The task is to find which of 10 films with (001) faces has a minimum direct gap of 0.50 eV, within 0.10 eV. The minimum direct gap is calculated for one candidate at a time, with PBEsol in the unnamed code. The following table gives the mean nearest-neighbour distance of every candidate, as found in earlier calculations.

```
candidate      crystal structure    film  mean nearest-neighbour distance (Å)
BaO(001)               rock salt   5.5 Å                                 2.44
LaRhO3(001)                 Pnma   5.4 Å                                 2.06
Cd2As3I(001)                C2/c   7.8 Å                                 2.59
CdO(001)                P4_2/mnm   5.4 Å                                 2.13
ZrS2(001)                 P2_1/c  12.4 Å                                 2.47
LiAlO2(001)             P4_12_12  11.0 Å                                 1.77
YGaO3(001)                  C2/m   6.0 Å                                 1.90
SiGeN2O(001)                P2_1   9.6 Å                                 1.70
KNa2SbS4(001)              I-42m   3.9 Å                                 2.58
TaInO4(001)                 P2/c  10.3 Å                                 1.94
```

For films with (001) faces, earlier results indicate that the mean nearest-neighbour distance and the minimum direct gap mostly move in opposite directions, with a larger mean nearest-neighbour distance going with a smaller minimum direct gap. We let this guide the search.

YGaO3(001) is calculated first, and its minimum direct gap is 2.18 eV. Since the result is above the target, we turn to a crystal with a larger mean nearest-neighbour distance, namely ZrS2(001) (2.47 Å). It gives 1.13 eV. That is too high, so the next candidate should have a larger mean nearest-neighbour distance: Cd2As3I(001), with 2.59 Å, which gives 0.47 eV. This is the crystal we were looking for, so the search ends here after three runs.